### Which of the crystals that contain titanium has the formation energy we are after?

In this example we search 13 crystals that contain titanium for one with a formation energy of −0.671 eV/atom, within 0.100 eV/atom. Each candidate's formation energy is calculated in turn with PBEsol in Quantum ESPRESSO 7.5. Here is the mean nearest-neighbour distance of each candidate, as found in earlier calculations.

\begin{tabular}{lrr}
\hline
candidate & structure & mean nearest-neighbour distance (Å) \\
\hline
Ti2SiGe & Pmmm & 2.6150 \\
TiAs & P6\_3/mmc & 2.5360 \\
TiCo2Mo & Cmmm & 2.5745 \\
Sr2TiTaO6 & Fm-3m & 2.1384 \\
TiCo6Si3Ge3 & P3m1 & 2.3734 \\
NaTiIN & R3m & 2.4237 \\
TiTa2VSe8 & C2/m & 2.5061 \\
TiMoCN & R3m & 2.1082 \\
TiNbW2C4 & Pmm2 & 2.1772 \\
Ca2ZrTiO6 & P4/mmm & 2.1189 \\
TiIrAs & half-Heusler & 2.5452 \\
ZrTiPb2O6 & P4mm & 2.0350 \\
Ti3Ta3Al2 & R32 & 2.6181 \\
\hline
\end{tabular}

A helpful pattern from earlier results on crystals that contain titanium is that a larger mean nearest-neighbour distance usually comes with a higher formation energy. We follow it when choosing.

We start with Ti3Ta3Al2, whose formation energy comes out as −0.176 eV/atom. Too high. Following the rule of thumb, we move to a smaller mean nearest-neighbour distance and try TiTa2VSe8 (2.5061 Å), which gives −0.735 eV/atom. The result is near enough to −0.671 eV/atom, and this crystal is the one we wanted.